On the strain along [010] under uniaxial stress at which Ti2TaVO8 (P1) attains a set uniaxial stress

Target: a uniaxial stress of −5.18 GPa for Ti2TaVO8 (P1), within 0.60 GPa, reached by adjusting the strain along [010] under uniaxial stress. Each run is a PET-OMat-S calculation in UPET 0.3.1. Calculations are possible at -3, -1.5, +1.5 and +3 % and at no other setting.

First, +1.5 % is tried, giving 2.78 GPa. So far the result is too high. It is known that more stretching needs more tensile stress. The next setting was therefore −1.5 %, which gave −2.68 GPa. A linear estimate from the last two runs puts the target near −2.9 %. The closest setting available is −3 %, which gives −5.56 GPa. This result lies within the tolerance, so no further runs are needed. Total: three runs.